# Fermi velocity of Au (fcc) as a function of biaxial strain in the (111) plane

For Au (fcc), we look for the biaxial strain in the (111) plane at which the Fermi velocity equals 13.373 ×10⁵ m/s within a tolerance of 0.004 ×10⁵ m/s. The answer is found by running PBEsol calculations in VASP 6.6.1 at several settings. Because runs are possible only at -1.5, -0.75, 0, +0.75 and +1.5 %, any setting outside this list lies beyond what the data set can address.

Starting at +1.5 %, the value obtained is 13.364 ×10⁵ m/s. The search began at one end of the settings, where the result turned out too low. Only one direction was left open after that, and the following run, at +0.75 %, gave 13.374 ×10⁵ m/s. As this lies within the tolerance of the target, the search ended at this point.